Among 11 crystals with the wurtzite structure, I looked for one with a band gap of 7.292 eV, within 0.090 eV. I calculated the band gap with WC in FLEUR, one candidate at a time. I took the crystal structures as relaxed with PBE and did not relax them again.

Each candidate is listed below with its mean atomic mass, known in advance.

```
candidate  mean atomic mass (u)
MgTe                      75.95
GeSn                      95.67
ZnO                       40.69
CdSe                      95.69
BeO                       12.51
HgS                      116.33
AlAs                      50.95
AlSb                      74.37
NbP                       61.94
CdS                       72.23
InSb                     118.29
```

Among crystals with the wurtzite structure, the earlier calculations mostly pair a higher mean atomic mass with a smaller band gap. I applied this rule only to crystals with the wurtzite structure when choosing the next candidate.

The search began with GeSn, which gave a band gap of 0.000 eV. To bring the value up, I turned to a crystal with a lower mean atomic mass. That was BeO, at 12.51 u, which gave 7.281 eV. This crystal is the one I was looking for, so the search ends here.